Finding the strain along [001] under uniaxial stress that gives GaIn2P3 (Imm2) a chosen volume per atom

We want to find the strain along [001] under uniaxial stress at which GaIn2P3 (Imm2) has a volume per atom of 23.482 Å³, within 0.008 Å³. To find it, we use calculations with PBEsol, carried out in Quantum ESPRESSO. Calculations are available only at the following settings: -2.4, -1.6, -0.8 and 0 %.

The search begins at 0 %, where the result is 23.535 Å³.

The value so far is too high. Since stretching a crystal usually gives it more volume, the next setting should lie on the side this indicates, so we try -0.8 %. It gives 23.479 Å³.

That is close enough to 23.482 Å³, and the search stops after two runs.